The target was a shortest interatomic distance of 2.788 Å for W (bcc), within 0.002 Å, reached by varying the biaxial strain in the plane normal to [001]. The calculations used PBE in the unnamed plane-wave code. Runs were possible only at -2.5, -1.5, -1, -0.5, 0, +0.5, +1, +1.5, +2, +2.5 and +3 %.

The search started at 0 %, which gave 2.757 Å. It is known that stretching a crystal usually moves its atoms apart. Because the current value was too low, +2.5 % was chosen next. It gave 2.787 Å. This was within the tolerance, and the search for 2.788 Å ended after two runs.